Among 10 crystals of space group P-6m2, we looked for one with an elastic constant C12 of 59.37 GPa, within 5.00 GPa. The elastic constant C12 was calculated with PBEsol in VASP 6.6.1, candidate by candidate. Earlier work had computed the mean nearest-neighbour distance for all candidates. The values follow.

```
candidate,mean nearest-neighbour distance (Å)
BaAlPb,3.0548
CdAgHCO3,1.6172
BaAlSi,2.8305
TaW2CN2,2.1897
Mg3ZnSe4,2.5584
K2Be2AsP,2.5779
BaCuAs,2.7643
Sc2AlGaO6,1.9389
BaAlSn,3.0040
BaAlGe,2.8551
```

Earlier results for crystals of space group P-6m2 showed a pattern. Those with a larger mean nearest-neighbour distance mostly had a lower elastic constant C12. This guided the choice.

Sc2AlGaO6 was calculated first. The elastic constant C12 was 151.33 GPa. Above the target. A crystal with a larger mean nearest-neighbour distance was needed. We took K2Be2AsP (2.5779 Å), which gave 30.02 GPa. From the last two results, a straight line pointed to a mean nearest-neighbour distance near 2.4233 Å. We took Mg3ZnSe4, whose mean nearest-neighbour distance was 2.5584 Å. It gave 61.30 GPa. That was within the tolerance, so this crystal was the one sought. No more crystals were tried.